The aim is to identify, among 11 crystals that contain boron, one with a formation energy of -0.9799 eV/atom (within 0.0500 eV/atom), calculating candidates one after another with PBE in ABINIT 10.8.3.

Earlier calculations provide the volume per atom of each candidate, as given in the table below.

| candidate | structure | volume per atom (Å³) |
|---|---|---|
| In3BN4 | P3m1 | 13.666 |
| InBAsP | R3m | 19.955 |
| BAs | zinc blende | 13.903 |
| MoB2 | P6_3/mmc | 9.572 |
| AlGa2BP4 | Pm | 18.388 |
| AlB3N4 | P-43m | 7.067 |
| Zr2TiB6 | R-3m | 9.768 |
| BaGa2B2 | I4/mmm | 17.539 |
| BN | wurtzite | 5.970 |
| BP | zinc blende | 11.779 |
| Y2HfB6 | R-3m | 11.324 |

Among crystals that contain boron, a larger volume per atom has mostly gone with a higher formation energy in earlier results, and the choice of candidates follows this trend.

Calculation starts with AlGa2BP4, which gives -0.3222 eV/atom.

The value lies above the target. The search therefore moves to BP, whose volume per atom of 11.779 Å³ is smaller, and obtains -0.4256 eV/atom.

Too high. A crystal with a smaller volume per atom is chosen, AlB3N4 (7.067 Å³), and gives -0.9549 eV/atom.

This crystal is therefore the one sought, and the search ends here.